Target: a mean nearest-neighbour distance of 2.73 Å for CdTe (zinc blende), within 0.01 Å. Setting varied: pressure. Method: PBEsol in GPAW. For this question, the choice is limited to 0, 2, 4 and 8 GPa, since those are the only settings at which runs are possible.

The first run, at 0 GPa, gives 2.80 Å. At this point the result is too high. It is known that pressure usually brings the atoms closer together. Following that, the next run uses 2 GPa, and the value there is 2.76 Å. From a linear estimate through the last two points, the target should be reached at roughly 3.5 GPa. Running at the nearest setting, 4 GPa, gives 2.73 Å. This is acceptably close to the target of 2.73 Å, so the search is complete.